# LiNbO3 (R-3c): setting the minimum direct gap by varying the biaxial strain in the (0001) plane

A minimum direct gap of 2.624 eV, within 0.010 eV, is targeted for LiNbO3 (R-3c) by varying the biaxial strain in the (0001) plane. All runs were made in CP2K 2026.2 with rev-vdW-DF2. Calculations can be carried out at -3, -1.5, 0, +1.5 and +3 % only.

The initial run was done at 0 % and yields 2.566 eV. The value is below the target. Since a single run does not show which way to go, a second one was made at -1.5 %, giving 2.622 eV. That lies within the tolerance, and no further runs were needed.